The search covers 11 films with (100) faces and stops at one whose electron affinity is 3.47 eV, within 0.09 eV. Calculations use PBE in GPAW, one candidate per run. Earlier calculations provide the band gap for the candidates as follows.

| candidate | crystal structure | film | band gap (eV) |
|---|---|---|---|
| ZrHfO4(100) | Pmmn | 7.2 Å | 3.583 |
| AlGa4As5(100) | I-4 | 9.1 Å | 0.917 |
| TiWO5(100) | Pmn2_1 | 7.6 Å | 2.208 |
| Cd5Te2Se3(100) | Imm2 | 9.0 Å | 1.354 |
| Zr3Hf2O10(100) | – | 9 Å, Hf at the surface | 3.067 |
| Si2GeC(100) | Pmn2_1 | 12.4 Å | 0.245 |
| BaZnPF(100) | P4/nmm | 4.2 Å | 1.216 |
| LiBeAs(100) | P4/nmm | 7.5 Å | 1.304 |
| SiGe2(100) | C2/m | 12.0 Å, H-capped | 0.954 |
| Mg3Zn2Sn3O8(100) | – | 8 Å, Sn at the surface | 1.192 |
| Sr2RuMoO6(100) | I4/m | 11.2 Å | 0.192 |

Among films with (100) faces, a larger band gap mostly goes with a smaller electron affinity, according to earlier results. This guides the choice of candidates. The first candidate is AlGa4As5(100), with an electron affinity of 3.60 eV. The result lies above the target. Next is SiGe2(100), whose band gap of 0.954 eV is larger, and the calculation gives 3.47 eV. This crystal meets the target of 3.47 eV, found after two runs.